### Searching over the biaxial strain in the (001) plane for a target volume per atom in AlCuAs2P2 (C2)

Using GPAW 26.7.0 with PBEsol, we search for the biaxial strain in the (001) plane at which the volume per atom of AlCuAs2P2 (C2) equals 18.6 Å³ within 0.1 Å³. The runs are restricted to -1.5, -1, -0.5 and 0 %, and no other settings can be used.

At -1 %, the first calculation gives 18.3 Å³.

The current value is too low, and stretching a crystal usually gives it more volume. This points towards 0 %, where the result is 18.6 Å³.

This result is close enough to the target, so no further runs are needed.